### Screening crystals that contain tungsten for a chosen maximum zone-centre phonon frequency without LO shift

There are 12 crystals that contain tungsten to choose from. We want a maximum zone-centre phonon frequency without LO shift of 373.35 cm⁻¹, with a tolerance of 20.00 cm⁻¹. The unnamed code computes one candidate at a time with PBEsol.

The mean nearest-neighbour distance of every candidate is known from earlier calculations. It is shown below.

| candidate | structure | mean nearest-neighbour distance (Å) |
|---|---|---|
| TiAl10W | P312 | 2.7579 |
| WSiGe2O8 | P3m1 | 1.7019 |
| WSnS4 | Imma | 2.4253 |
| WSi2 | P6_222 | 2.5609 |
| RuWSi | half-Heusler | 2.4986 |
| Ru8W | I4/mmm | 2.6608 |
| Ta2W3C5 | P-6m2 | 2.1964 |
| TiW2 | Fmmm | 2.7108 |
| WMoSiC | Pmm2 | 2.2734 |
| WGeC2 | P3m1 | 1.9999 |
| TiNbAlW | P4mm | 2.7367 |
| Ta2NbW5 | I4/mmm | 2.7592 |

Earlier results for crystals that contain tungsten show a pattern. Those with a larger mean nearest-neighbour distance mostly have a lower maximum zone-centre phonon frequency without LO shift. This guides the choice.

Ru8W is calculated first. Its maximum zone-centre phonon frequency without LO shift is 232.80 cm⁻¹.

The value is too low. We choose RuWSi, whose mean nearest-neighbour distance is smaller, at 2.4986 Å. It returns 318.85 cm⁻¹.

A linear estimate asks for a mean nearest-neighbour distance of about 2.3959 Å. Of the remaining crystals, WSnS4 is nearest, with 2.4253 Å. This gives 360.76 cm⁻¹.

This crystal meets the target of 373.35 cm⁻¹. The search stops here.